At which biaxial strain in the (0001) plane does the volume per atom of SnSeS (P3m1) come to 24.28 Å³, within 0.07 Å³? I tried to answer this with r2SCAN+D3(BJ) calculations in VASP 6.6.1. I could only run the calculations at -2.4, -1.2, 0, +1.2 and +2.4 %, so the answer has to come from those settings.

At 0 %, the result is 24.60 Å³. So far the value was too high. It is well established that stretching a crystal usually gives it more volume, so the next setting to try was -1.2 %, and it gave 24.24 Å³. This falls within the tolerance, and I stopped there.